We sought the share of Sb replaced by P at which the mean nearest-neighbour distance of AlSb (zinc blende) reached 2.451 Å to within 0.010 Å, using LDA calculations in CP2K. Only the settings 0, 25, 50, 75 and 100 % were accessible to the calculations.

At 75 %, the first result was 2.405 Å. The value was below the target, and the direction was not yet known, so we tried 100 % next. This gave 2.351 Å.

Following a straight line through the previous two runs to about 54 %, we ran at the nearest setting, 50 %, and obtained 2.453 Å. That result lay close enough to the target of 2.451 Å, so no further runs were made.